We calculate the electron affinity of 12 films with (11-20) faces one by one with LDA in GPAW 26.7.0 until one lands within 0.07 eV of 3.79 eV. Before these runs, PBE relaxes each crystal structure. Earlier calculations supply the band gap for every candidate. The table collects these values.

```
candidate          crystal structure                   film  band gap (eV)
CdHgS2(11-20)                      –  8 Å, S at the surface          1.042
Cd2HgSeS2(11-20)                P3m1                  6.4 Å          1.195
In6BiSb3P2(11-20)                  –  7 Å, P at the surface          0.367
Si3GeSn2C4(11-20)               P3m1                  3.4 Å          0.829
In3SbP2(11-20)                  P3m1                  8.7 Å          0.826
BN(11-20)                   wurtzite                  6.4 Å          3.482
In2PN(11-20)                    P3m1                  9.7 Å          0.288
AlInP2(11-20)                    R3m                  6.1 Å          0.568
CdZnS2(11-20)                    R3m                  8.0 Å          1.821
CuCl(11-20)                 wurtzite                  7.7 Å          1.371
MgCd2Te2Se(11-20)               P3m1                  4.5 Å          2.133
KNaCl2(11-20)                   R-3m                  8.5 Å          4.174
```

For films with (11-20) faces, earlier results link a larger band gap to a smaller electron affinity in most cases, and the search follows this trend.

The first candidate is CdHgS2(11-20), with an electron affinity of 5.02 eV. Too high. The next choice is BN(11-20), with a larger band gap of 3.482 eV, and it returns 3.30 eV. Below target. Next comes MgCd2Te2Se(11-20), with a smaller band gap (2.133 eV), and the result is 3.78 eV. The result lies within the tolerance, so this is the crystal we look for, found after three runs.